The biaxial strain in the (0001) plane is varied until the in-plane stress of Ta4VN5 (P-6m2), calculated with r2SCAN in VASP 6.6.1, lies within 1.00 GPa of -14.54 GPa. Calculations are available only at -1.6, -0.8, +0.8 and +1.6 %.

Starting at +0.8 %, the value is 6.33 GPa. -1.6 % comes next and gives -13.88 GPa. It was chosen because the value so far is too high and more stretching needs more tensile stress. That lies close enough to the target of -14.54 GPa, and the search stops here.